For ZrTiO4 (R-3m), find the pressure that gives a band gap of 2.23 eV, within 0.01 eV. Method r2SCAN, program VASP. Settings other than 0, 5, 10 and 20 GPa cannot be run.

At 5 GPa the result is 2.20 eV.

Too low, and the direction is not yet known, so a second run at 10 GPa: 2.23 eV.

This lies within tolerance. No further runs are needed.